**Density among crystals of space group P6_3/mmc**

The aim is to identify, among 9 crystals of space group P6_3/mmc, a crystal whose density is 18.42 g/cm³ within 0.40 g/cm³. Calculations with PBE in VASP are performed on one candidate at a time. The following table lists the candidates together with their mean atomic mass, which is already known.

| candidate | mean atomic mass (u) |
|---|---|
| Zn3O | 53.0 |
| Ca3As | 48.8 |
| RuSe3 | 84.5 |
| KOs3 | 152.4 |
| RhIr2 | 162.5 |
| Ni2Pt | 104.2 |
| Sc3Zr | 56.5 |
| SiGe | 50.4 |
| AlTlP | 87.4 |

Earlier results for crystals of space group P6_3/mmc show that those with a higher mean atomic mass mostly have a higher density, and this tendency guides the choice of candidates.

The first calculation concerns Ni2Pt and yields a density of 13.46 g/cm³.

Since the value falls short of the target, the search turns to a crystal with a higher mean atomic mass, namely KOs3 (152.4 u). The result is 9.39 g/cm³.

The result for KOs3 moved away from the target, contrary to the rule of thumb, which shows that the mean atomic mass does not determine the outcome alone. The search continues nonetheless. As the result is too low, RhIr2 is chosen next, its mean atomic mass of 162.5 u being higher. It produces 18.68 g/cm³.

The value lies within the tolerance of the target, and the crystal sought has been identified after three runs.